# Worked example: choosing from crystals that contain zirconium by formation energy

The task is to find, among 9 crystals that contain zirconium, a crystal whose formation energy is -0.8171 eV/atom within 0.0800 eV/atom. Each candidate is calculated in turn with SevenNet-0, using SevenNet.

The following table lists the mean nearest-neighbour distance of the candidates, as found in earlier calculations.

| candidate | structure | mean nearest-neighbour distance (Å) |
|---|---|---|
| Ba3SrZr2Nb2O12 | I4mm | 2.247 |
| Zr3Hf5Si8 | C2 | 2.588 |
| ZrHf3O8 | Amm2 | 2.070 |
| BaZr2PbO6 | Amm2 | 2.188 |
| ZrHfO4 | C2 | 1.964 |
| ZrTaCN | R3m | 2.242 |
| Zr2HfSnPb4O12 | I4mm | 2.165 |
| Zr3InN4 | Pm-3m | 2.314 |
| ZrTi3N4 | P-6m2 | 2.164 |

In earlier results for crystals that contain zirconium, those with a larger mean nearest-neighbour distance have mostly had a higher formation energy, so we choose candidates with this in mind. Take ZrHfO4 first. Its calculated formation energy is -3.1812 eV/atom. The target has not been reached, and so the next choice is Zr3InN4, with a larger mean nearest-neighbour distance (2.314 Å). This gives -1.1182 eV/atom. Since the value is too low, we choose Zr3Hf5Si8, with a larger mean nearest-neighbour distance of 2.588 Å, and obtain -0.8719 eV/atom. That matches the target of -0.8171 eV/atom, so this crystal is the one sought.